Which of the 14 crystals of space group Cmcm reaches a longitudinal speed of sound of 4.1 km/s, within 0.2 km/s? To answer this, PBEsol calculations in VASP are run for one candidate at a time.

For each candidate, the mean nearest-neighbour distance is already known from earlier calculations:

```
candidate	mean nearest-neighbour distance (Å)
InCl	2.8283
MgMoO4	1.8134
HfNi	2.6040
Si3Ge	2.3600
Si	2.3398
InSb	2.9938
InBr	2.9885
SrPb	3.2617
InI	3.2061
Li2SeO4	1.7605
Ge	2.4543
Ag2SiO3	1.8052
TaSbO5	1.8962
ZrPt	2.7531
```

The choice draws on earlier results for crystals of space group Cmcm: those with a larger mean nearest-neighbour distance mostly show a lower longitudinal speed of sound. The search opens with InBr, which gives 2.6 km/s. Since the result is below the target, the next candidate has a smaller mean nearest-neighbour distance. The choice is HfNi (2.6040 Å), which gives 4.1 km/s. This crystal is the one the search was looking for, found after two runs.